### Setting the minimum direct gap of SnSeS (P3m1) through the biaxial strain in the (0001) plane

The minimum direct gap of SnSeS (P3m1) is to be brought to 0.76 eV, within 0.03 eV. The required biaxial strain in the (0001) plane is found by runs with PBEsol, done in FLEUR MaX-R8.1. Relaxation of the structures was done beforehand, with PBE+D3(BJ). Calculations can be carried out at -1.6, -0.8, 0, +0.8 and +1.6 %, and at no other settings.

The first run is made at +0.8 %. It gives 0.93 eV. The value is too high. Which way to go cannot be told from one run. A second run at +1.6 % gives 0.74 eV. The tolerance is met, so no further runs are needed.